A crystal with a given ionisation energy among sheets that contain molybdenum

Goal: an ionisation energy of 5.24 eV, within 0.04 eV, among 15 sheets that contain molybdenum. Candidates are calculated singly with PBEsol in Quantum ESPRESSO 7.5. Earlier calculations give the mean nearest-neighbour distance of each candidate:

```
candidate  mean nearest-neighbour distance (Å)
WMoS4                                     2.39
Mo2TeSe2S                                 2.48
Ta2MoS6                                   2.42
WMo3Se8                                   2.52
V2MoS6                                    2.33
W2MoSe6                                   2.52
W3MoSe8                                   2.52
WMoSeS3                                   2.41
WMoTe4                                    2.71
MoS3                                      2.19
Cu2MoS4                                   2.24
WMoSe2S2                                  2.43
W2MoS6                                    2.39
MoS2                                      2.39
WMoO4                                     2.02
```

Guide for the search: in earlier results for sheets that contain molybdenum, a larger mean nearest-neighbour distance mostly came with a lower ionisation energy.

For the first candidate, W3MoSe8, the result is 5.19 eV. The result is too low. With a smaller mean nearest-neighbour distance of 2.48 Å, Mo2TeSe2S is next and gives 5.25 eV. This crystal is the one sought, and the search ends.